## Volume per atom of Ti2NClF2 (Pmmm) as a function of strain along [010] under uniaxial stress

This search seeks the strain along [010] under uniaxial stress at which the volume per atom of Ti2NClF2 (Pmmm) equals 13.014 Å³ within 0.020 Å³, computed with PBEsol in VASP. The accessible settings are restricted to -3, -2, -1 and 0 %.

At 0 %, the result is 13.234 Å³. The value is too high. Since stretching a crystal usually gives it more volume, the next setting is -2 %, which gives 13.024 Å³. With this result within tolerance, the search for 13.014 Å³ ends.